# Finding the pressure that gives KLaHf2O6 (P4/mmm) a chosen volume per atom

In this search, the setting that changes is the pressure, and the goal is a volume per atom of 14.018 Å³ for KLaHf2O6 (P4/mmm), within 0.020 Å³. All runs use PW91 in SIESTA 5.4.2. The calculations can only be carried out at a fixed set of settings, namely 0, 1.5, 3 and 6 GPa.

The search opens at 0 GPa, with a result of 14.136 Å³. With the current result too high, physics offers a clear hint: pressure lowers the volume per atom. Following that hint, the search moves to 1.5 GPa, which gives 14.013 Å³.

This is close enough to the target of 14.018 Å³, so the search stops after two runs. Between the calculated points, the exact value of 14.018 Å³ would fall at roughly 1.44 GPa.